Among 8 crystals of space group I4mm that contain selenium, I looked for one with a density of 6.9 g/cm³, within 0.1 g/cm³. I calculated the density with PBE in VASP 6.6.1, one candidate at a time.

Here are the candidates with their mean atomic mass, which I had before the search.

```
candidate	mean atomic mass (u)
PbSe	143
Be3CdSe4	57
Bi2Se3	131
SnSe	99
Be3TeSe2	52
Si4Se3	50
Ga2GeSe3	75
Sn3Se	109
```

Among crystals of space group I4mm that contain selenium, the earlier calculations mostly pair a higher mean atomic mass with a higher density. I applied this rule only to crystals of space group I4mm that contain selenium when choosing the next candidate.

I started with Be3TeSe2, whose density came out as 4.4 g/cm³. That is too low, so I moved to a crystal with a higher mean atomic mass: Sn3Se, at 109 u. It gave 7.0 g/cm³. With this result within the tolerance, the search is over after two runs, and this is the crystal I was after.